AlCu (WC type) and strain along [0001] under uniaxial stress: a step-by-step search for a wanted mean nearest-neighbour distance

In this example we want to find the strain along [0001] under uniaxial stress at which the mean nearest-neighbour distance of AlCu (WC type) comes to 2.597 Å, within 0.001 Å. We answer this with calculations using PBE in VASP. Only -2.25, -1.5, -0.75 and 0 % are available as settings for the runs, and any answer must be chosen from among them.

Our first calculation, at −0.75 %, yields 2.587 Å.

With a value that is too low, we can use what physics tells us to pick the next setting. In this case stretching a crystal usually moves its atoms apart, which points toward 0 %, and that setting gives 2.596 Å.

That result is close enough to the target, 2.597 Å, and the search ends after two runs.